This memo records a search for the pressure at which CuO2 (Fd-3m) reaches a lattice parameter a of 8.1593 Å, give or take 0.0100 Å. All runs use SevenNet-0 in SevenNet 0.13.0. My runs are limited to 0, 2, 4 and 8 GPa.

My first setting was 8 GPa, which gives 8.0220 Å. Status: the value is too low. From physics, pressure usually shortens the lattice parameters. I therefore ran 4 GPa next, which returned 8.1242 Å. A linear estimate from the last two points puts the target near 2.6 GPa. I ran the closest setting, 2 GPa, and got 8.1812 Å. The search ends without a match. Between the neighbouring settings 2 GPa and 4 GPa the result crosses 8.1593 Å, but neither run is within tolerance. I record 2 GPa as the closest, with 8.1812 Å, and estimate by straight-line interpolation that 8.1593 Å would be reached at about 2.8 GPa.